Searching crystals of space group Immm for a target maximum zone-centre phonon frequency without LO shift

Candidates: 10 crystals of space group Immm. Wanted: a maximum zone-centre phonon frequency without LO shift of 212.17 cm⁻¹, tolerance 20.00 cm⁻¹. The maximum zone-centre phonon frequency without LO shift is computed candidate by candidate with PET-OMAD-S in UPET.

Already available for all candidates: the mean atomic mass.

| candidate | mean atomic mass (u) |
|---|---|
| Ca3Zn4P4 | 46 |
| W2MoSi6 | 70 |
| TaPd2 | 131 |
| YGa2N3 | 45 |
| YAl2N3 | 31 |
| Sc2InN3 | 41 |
| Zr2Nb3CN4 | 53 |
| YSc2In2N5 | 48 |
| YIn2N3 | 60 |
| Cu2Pt | 107 |

Known trend for crystals of space group Immm: as mean atomic mass rises, maximum zone-centre phonon frequency without LO shift mostly falls. The choice of candidates follows this.

The search starts with YIn2N3, which gives 504.29 cm⁻¹. The value is too high, so the search moves to a higher mean atomic mass. Cu2Pt has 107 u, and its result is 212.74 cm⁻¹. This is the crystal that was looked for. The search ends here.